Which of 9 crystals of space group P3m1 has a band gap of 4.67 eV, within 0.08 eV? The band gap is calculated for one candidate at a time with r2SCAN in VASP 6.6.1.

Earlier calculations give the volume per atom of every candidate, as set out in the following table.

| candidate | volume per atom (Å³) |
|---|---|
| SiC2 | 8.9 |
| Sn2C | 21.9 |
| Ga3Sb2N | 22.9 |
| Ga2InAs3 | 24.6 |
| TlAgS2 | 25.9 |
| ScAl7N8 | 10.9 |
| Ga2BAs3 | 19.7 |
| Y3AlN4 | 16.2 |
| Ga4SbP3 | 22.3 |

For crystals of space group P3m1, earlier calculations indicate that the band gap is mostly smaller where the volume per atom is larger. The selection of candidates follows this trend. Ga2BAs3 is taken first. Its band gap is 0.34 eV. The value lies below the target, so ScAl7N8, whose volume per atom of 10.9 Å³ is smaller, is calculated next, giving 4.69 eV. After two runs, ScAl7N8 gives 4.69 eV, which is within tolerance.